## Tuning CuW (P4/nmm) to a set mean nearest-neighbour distance through the biaxial strain in the (100) plane

For CuW (P4/nmm), the biaxial strain in the (100) plane is changed until the mean nearest-neighbour distance comes to 2.5746 Å, within 0.0010 Å. Method: PBEsol. Program: VASP 6.6.1. Runs are available only at -1.6, -0.8, 0, +0.8 and +1.6 %.

Starting at 0 % gives 2.5696 Å. So far the value is too low. The search moves to +1.6 % because stretching a crystal usually moves its atoms apart. Result: 2.5746 Å. This meets the target of 2.5746 Å. No further runs.